The question is which of 10 crystals that contain phosphorus has a bulk modulus of 84.56 GPa, within 5.00 GPa. I calculated the bulk modulus with PET-OMat-S+D3(BJ) in UPET 0.3.1, one candidate at a time. Here is the volume per atom for each candidate, taken from earlier calculations:

```
candidate     structure  volume per atom (Å³)
In8As7P              R3                25.467
As4P3I3              Cm                25.364
AlBP2             P-6m2                19.251
Al2InAsP2          Imm2                22.616
B4AsP3              R3m                11.942
AlGa2In2AsP4         Cm                22.636
Mg2PCl              R3m                24.164
Ga5InAs3P3         P3m1                22.423
TaNbP2             Imm2                15.545
Al5InP6            C222                21.023
```

Among crystals that contain phosphorus, the earlier data show volume per atom and bulk modulus mostly moving in opposite directions: a larger volume per atom usually means a lower bulk modulus. The choice of candidates follows that.

The first candidate is B4AsP3, and its bulk modulus comes out at 151.30 GPa. Too high. Moving to a larger volume per atom, the next candidate is TaNbP2 (15.545 Å³), which gives 207.79 GPa. TaNbP2 went in the opposite direction to what the volume per atom suggested, so the volume per atom is only a rough guide. Since the result is above the target, I picked a crystal with a larger volume per atom, As4P3I3 with 25.364 Å³, and got 28.73 GPa. A straight-line fit to the last two points suggests a volume per atom of about 22.302 Å³. That makes Ga5InAs3P3 (22.423 Å³) the best remaining pick, and it comes out at 69.49 GPa. From the last two results, a linear estimate gives a volume per atom of about 21.336 Å³. Of the remaining crystals, Al5InP6 is nearest with 21.023 Å³. Its result is 83.42 GPa. This one meets the target of 84.56 GPa, so the search ends here after five runs.